Using SevenNet-0 in SevenNet 0.13.0, we calculate the formation energy of 10 crystals that contain hafnium in sequence until one reaches −0.74 eV/atom within 0.10 eV/atom. The candidates and their mean nearest-neighbour distance, as obtained in earlier calculations, are:

```json
[
  {"candidate": "HfZn2SiO6 (R3)", "mean nearest-neighbour distance (Å)": 1.881},
  {"candidate": "Y3ScZrHfO10 (Cm)", "mean nearest-neighbour distance (Å)": 2.120},
  {"candidate": "Hf2PC (R3m)", "mean nearest-neighbour distance (Å)": 2.235},
  {"candidate": "HfSnO4 (Pmn2_1)", "mean nearest-neighbour distance (Å)": 2.092},
  {"candidate": "Hf2CoCu (P4/mmm)", "mean nearest-neighbour distance (Å)": 2.760},
  {"candidate": "ZrHf3O8 (P-42m)", "mean nearest-neighbour distance (Å)": 2.062},
  {"candidate": "HfSi2GeO8 (Pm)", "mean nearest-neighbour distance (Å)": 1.848},
  {"candidate": "Hf3CoRu2B3 (Amm2)", "mean nearest-neighbour distance (Å)": 2.377},
  {"candidate": "BaSc2HfO6 (P4/mmm)", "mean nearest-neighbour distance (Å)": 2.151},
  {"candidate": "Mg2ZrHfO6 (Fm-3m)", "mean nearest-neighbour distance (Å)": 2.212}
]
```

Among crystals that contain hafnium, previous calculations indicate that those with a larger mean nearest-neighbour distance tend to have a higher formation energy. The search uses this trend.

We start with BaSc2HfO6, which gives −2.91 eV/atom. Too low: the next candidate needs a larger mean nearest-neighbour distance. Hf2CoCu, at 2.760 Å, yields −0.25 eV/atom. This is too high, so a crystal with a smaller mean nearest-neighbour distance follows: Hf3CoRu2B3, with 2.377 Å. It gives −0.72 eV/atom. The search concludes with this crystal, which matches the target.